At which volume per atom does the pressure of Ge (bcc) come to 0.0 GPa, within 0.8 GPa? This is answered with calculations in the unnamed plane-wave code, using revPBE. The available settings are limited to 17.328, 18.116, 18.903, 19.691, 20.479, 21.266 and 22.054 Å³.

The search starts at 17.328 Å³. The result is 9.5 GPa.
The last value was too high. It is known that a smaller volume means a higher pressure. We therefore try 19.691 Å³. With this setting the result is -0.4 GPa.
The result lies within the tolerance. The search took two runs in total.
If we interpolate between the runs, exactly 0.0 GPa corresponds to about 19.596 Å³.